### Candidates among crystals of three elements for a chosen effective electron mass

Which of 13 crystals of three elements has an effective electron mass of 0.413 mₑ, to within 0.030 mₑ? Each candidate is calculated in turn with SCAN in VASP. All structures used here had previously been relaxed with r2SCAN.

The candidates and their band gap, taken from earlier calculations, are shown below.

```
candidate     structure  band gap (eV)
In2HgS4             I-4            1.5
Zn2SeS               Cm            2.1
Al5B2As7            R3m            0.7
ScInN2           P4/nmm            0.9
Li2PtCl6          Fm-3m            2.0
Zn2SnF6           P-62m            3.2
HfSn3O8            Cmmm            1.5
ThPtSn     half-Heusler            0.7
YSbO4          I4_1/amd            3.0
Hf3GeO8            P312            5.1
ZrHf3O8            Amm2            4.9
Mg2PbS3           P-3m1            1.5
ZrHf3O8           P-4m2            4.9
```

In earlier results for crystals of three elements, those with a larger band gap have mostly had a larger effective electron mass. This trend, which holds for crystals of three elements, is used to guide the choice.

1. The first calculation, for Zn2SeS, gives an effective electron mass of 0.159 mₑ.
2. The result falls short of the target, so a crystal with a larger band gap is needed. Zn2SnF6, with 3.2 eV, gives 0.497 mₑ.
3. The last two results, joined by a straight line, reach the target at a band gap of approximately 2.9 eV. The next candidate is therefore YSbO4 (3.0 eV), giving 0.422 mₑ.

This is the crystal being sought, so the search ends here.